Adjusting share of Ga replaced by In to reach a set density in GaN (zinc blende)

The aim was to find the share of Ga replaced by In at which the density of GaN (zinc blende) reached 6.71 g/cm³, within 0.04 g/cm³. Calculations with PBE in Quantum ESPRESSO were used to answer this. The set of settings at which runs could be made was restricted to 0, 25, 50, 75 and 100 %.

Starting at 50 %, the calculated value was 6.42 g/cm³.

The value was below the target. Since one run gave no direction, a second run followed at 25 %, giving 6.19 g/cm³.

A linear estimate from the last two runs put the target at about 82 %, so the next run was made at the nearest available setting, 75 %. It gave 6.57 g/cm³.

From the last two runs, a linear estimate placed the target near 93 %. The nearest available setting, 100 %, gave 6.68 g/cm³.

This met the tolerance, and no further runs were needed. In total, four runs were made.